### Tuning the band gap of WMoSe4 (single layer) through the share of Se replaced by Te

Target: a band gap of 1.45 eV for WMoSe4 (single layer), within 0.04 eV. The share of Se replaced by Te is varied in PW91 runs with PySCF 2.15.1. Before these calculations, the crystal structures had been relaxed with PBEsol. Settings are limited to 0, 25, 50, 75 and 100 %.

At 25 %, the first run gives 1.37 eV. That is too low, and one run does not show which way to go, so a second run follows at 0 %: 1.58 eV. The search ends without a match. Of 0 % and 25 %, whose results enclose the target 1.45 eV, 25 % is closer with 1.37 eV, but still outside tolerance. A linear estimate places the target at about 15 %.